Search among crystals of two elements by Fermi velocity

Which of 13 crystals of two elements has a Fermi velocity of 5.2 ×10⁵ m/s, within 0.4 ×10⁵ m/s? The Fermi velocity is calculated for one candidate at a time with PBEsol+SOC in the unnamed plane-wave code. For each candidate, earlier calculations provide the mean nearest-neighbour distance:

| candidate | structure | mean nearest-neighbour distance (Å) |
|---|---|---|
| TaAl3 | I4/mmm | 2.71 |
| GeSn | I-4m2 | 2.82 |
| TlBi | CsCl type | 3.40 |
| InGe | I-4m2 | 2.82 |
| HgTe | rock salt | 3.00 |
| ThP | CsCl type | 3.04 |
| AuSn | NiAs type | 2.80 |
| SiGe | I-4m2 | 2.55 |
| GaGe | I-4m2 | 2.64 |
| ZnTe | rock salt | 2.83 |
| Au3Bi | Fm-3m | 2.96 |
| ThBi | CsCl type | 3.36 |
| ThSn | CsCl type | 3.31 |

In earlier results for crystals of two elements, those with a larger mean nearest-neighbour distance were mostly the ones with a lower Fermi velocity. This is used to pick the next candidate.

First comes ThSn, whose Fermi velocity comes out as 3.1 ×10⁵ m/s. Since the result is too low, the next candidate has a smaller mean nearest-neighbour distance. ThP, with 3.04 Å, gives 5.0 ×10⁵ m/s. This is the crystal that was looked for, and the search ends here.